The aim is to find the biaxial strain in the (001) plane at which Mg2ZnO3 (C2/m) has a mean nearest-neighbour distance of 2.060 Å, to within 0.002 Å. The runs use PET-MAD-S 1.6+D3(BJ) in UPET 0.3.1. Only the settings -3, -2, -1 and 0 % are available, so the search is limited to these values.

The first run, at 0 %, gives 2.093 Å. Because stretching a crystal usually moves its atoms apart and the current value is too high, the next setting to try is -2 %. This yields 2.061 Å. The value lies within the tolerance of the target, so no further runs are needed.